Our question: at what share of Bi replaced by Sb does the formation energy of BaSrBi6 (P4/mmm) reach -0.4396 eV/atom, within 0.0030 eV/atom? We answer it with MACE-MPA-0 calculations in MACE. The answer must come from the settings we can actually run. Those are 0, 16.7, 50, 83.3 and 100 %, and only those.

Our starting point is 83.3 %. There the value is -0.4214 eV/atom. The value is above the target. With a single point we cannot yet see the direction. We try 100 %. The result is -0.4109 eV/atom. From a straight line through the last two results, we expect the target near 54 %. The nearest setting on offer is 50 %. There we get -0.4399 eV/atom. That is within the tolerance, so the search ends.

Here is the full list of runs. The order is the order of calculation.

| share replaced (%) | formation energy (eV/atom) |
|---|---|
| 83.3 | -0.4214 |
| 100 | -0.4109 |
| 50 | -0.4399 |